The task is to find which of 14 crystals of space group P4/mmm that contain ruthenium has a density of 8.1 g/cm³, to within 0.2 g/cm³. We work through the candidates one by one. The calculations use PBE in ABINIT 10.8.3.

Below is the known mean atomic mass for each candidate.

| candidate | mean atomic mass (u) |
|---|---|
| NbAlRu2 | 80.5 |
| Ta2NbRu3 | 126.3 |
| TaNbRu2 | 119.0 |
| TaAlRu2 | 102.5 |
| TaRu | 141.0 |
| TiNbRu2 | 85.7 |
| RuW | 142.5 |
| TiAlRu2 | 69.2 |
| NbRu | 97.0 |
| NiRu | 79.9 |
| TaCo2Ru | 100.0 |
| AlRu2W | 103.2 |
| TiNbAl2Ru4 | 74.9 |
| RuMo | 98.5 |

Among crystals of space group P4/mmm that contain ruthenium, a higher mean atomic mass mostly goes with a higher density. This is known from earlier results. It guided my choice. We start with TiNbAl2Ru4. The result is 8.6 g/cm³. That value is too high. We move to a lower mean atomic mass and take TiAlRu2, whose mean atomic mass is 69.2 u. The result is 8.1 g/cm³. That matches the target of 8.1 g/cm³ within the tolerance. The search ends with this crystal.